# Screening crystals of space group Pm by volume per atom

To find which of 15 crystals of space group Pm reaches a volume per atom of 16.958 Å³ (within 0.600 Å³), I ran PBEsol in VASP on one candidate after another.

The table below gives the known mean atomic mass of each candidate.

```
candidate     mean atomic mass (u)
ZrHf3Si4                      92.4
Ni2Mo2SiGe3                   69.4
Ba3SrBr2N2                    85.9
Si4SnC3                       33.4
TiV3CoPd3Si4                  57.6
GaIn2TlSb4                   123.8
MgZn7O8                       38.1
Al2Ga4SbN5                    43.7
ZrHf3Si2N2                    88.9
Hg3Pt3Sn2                    178.1
GeSnSe2                       87.3
TiSi5N8                       21.5
Li6AsPO8                      17.2
InNi3Cu3Bi                    86.3
In2Ag3Au2Pd3                 126.6
```

Among crystals of space group Pm, a higher mean atomic mass has mostly gone with a larger volume per atom in earlier results. I relied on that when picking candidates.

For Al2Ga4SbN5, my first candidate, the volume per atom is 13.329 Å³. To bring the value up, Ni2Mo2SiGe3 is chosen for its higher mean atomic mass (69.4 u). Result: 14.457 Å³. Fitting a straight line to the last two results, the target should be at a mean atomic mass of roughly 126.4 u. The closest remaining candidate is In2Ag3Au2Pd3 (126.6 u), which gives 17.005 Å³. So this crystal is the answer, after three runs.